We seek the biaxial strain in the (0001) plane that brings the mean nearest-neighbour distance of Si7Ge4SnC4 (P3m1) to 2.071 Å, within 0.001 Å, using PBEsol calculations in VASP 6.6.1. Runs can be made only at -1.6, -0.8, 0, +0.8 and +1.6 %.

First result, at −0.8 %, is 2.064 Å. The value so far is too low. Since stretching a crystal usually moves its atoms apart, the next setting is 0 %, on the side this indicates. It gives 2.067 Å.

By a straight line through the last two points, the target lies at about +1.07 %. Next run at +0.8 %, the nearest possible setting, gives 2.071 Å. The target is 2.071 Å, and this result is within the tolerance. Total: three runs.